GaP (zinc blende): setting the density by biaxial strain in the (110) plane

We look for the biaxial strain in the (110) plane that brings the density of GaP (zinc blende) to 4.05 g/cm³ (tolerance 0.01 g/cm³), calculating with r2SCAN+D3(BJ)-ATM in the unnamed plane-wave code. Only the settings -1, 0, +1 and +2 % are available for runs.

The first run, at +1 %, gives 4.11 g/cm³. So far the result is too high. It is known that stretching a crystal usually lowers its density, so +2 % is the next setting to try. It gives 4.05 g/cm³. That is close enough to the target of 4.05 g/cm³, and no further runs are needed.